The task was to set the share of Si replaced by Ge so that Si3Sn (P3m1) had a density of 3.6 g/cm³, within 0.1 g/cm³. Calculations with PBEsol in GPAW 26.7.0 answered it. The available settings were 0, 33.3, 66.7 and 100 %. No others could be used.

A first run at 100 % came out at 5.4 g/cm³. The first run had used the setting at one end of the range. Its result was too high. Only settings on one side were left. The next was 66.7 %. It gave 4.9 g/cm³.

Still short of the target, but in the right direction. We continued to 33.3 %, which gave 4.3 g/cm³. The result improved but did not reach the target. At 0 %, further along, we got 3.6 g/cm³. That met the tolerance. The search was over after four runs.

For reference, every run is listed below in the order it was made.

| share replaced (%) | density (g/cm³) |
|---|---|
| 100 | 5.4 |
| 66.7 | 4.9 |
| 33.3 | 4.3 |
| 0 | 3.6 |